Transverse speed of sound of crystals that contain indium: selection of a candidate

The aim is to find which of 13 crystals that contain indium has a transverse speed of sound of 4.646 km/s, within 0.100 km/s. The transverse speed of sound is calculated for one candidate at a time with PET-MAD-S 1.6 in UPET 0.3.1. Known values of mean atomic mass for each candidate are given in the table.

| candidate | structure | mean atomic mass (u) |
|---|---|---|
| ScAlIn2N4 | Cm | 44.70 |
| MgIn2SnAs4 | Aem2 | 84.04 |
| Al3Ga4InSb8 | R3m | 90.55 |
| AlGa2In3Sb4P2 | C2 | 88.32 |
| YAl2InN4 | P2/m | 39.21 |
| InAlN2 | R3m | 42.45 |
| Sr2VInO6 | P4/mmm | 43.70 |
| GaInBiAs | P-4m2 | 117.11 |
| GaIn5SbP5 | P3m1 | 76.70 |
| Sc5InN6 | C2/m | 35.30 |
| ScAl4InN6 | C2/m | 29.31 |
| YScIn2N4 | Pmmm | 52.44 |
| Ga3In2BSb6 | P3m1 | 98.35 |

The choice was guided by earlier results for crystals that contain indium, in which a higher mean atomic mass mostly comes with a lower transverse speed of sound.

1. Starting with ScAlIn2N4, the calculated transverse speed of sound is 3.439 km/s.
2. Since the value is too low, the next candidate should have a lower mean atomic mass. ScAl4InN6 (29.31 u) is chosen and gives 5.672 km/s.
3. A straight line through the last two results puts the target at a mean atomic mass of about 36.38 u. Of the candidates left, Sc5InN6 comes nearest, with 35.30 u, and it gives 5.332 km/s.
4. From the last two results, a linear estimate gives roughly 47.39 u for the mean atomic mass. The candidate left that comes nearest is Sr2VInO6 (43.70 u). It gives 3.910 km/s.
5. A straight line through the last two results puts the target at a mean atomic mass of about 39.35 u. Of the crystals left, YAl2InN4 comes nearest, at 39.21 u, and gives 4.622 km/s.

This is the crystal being searched for, and the search ends after five runs.